We seek the biaxial strain in the (001) plane that brings the maximum zone-centre phonon frequency without LO shift of RuO2 (rutile) to 734 cm⁻¹, within 3 cm⁻¹, using PBEsol calculations in the unnamed plane-wave code. Runs can be made only at -2.25, -1.5, -0.75 and 0 %.

First run, at 0 %: 715 cm⁻¹.

Since the first run already sat at an end of the range and came out too low, every remaining candidate lies on one side of it. Next: -0.75 %. Result: 734 cm⁻¹. The result lies within the tolerance around the target 734 cm⁻¹. The search stops after two runs.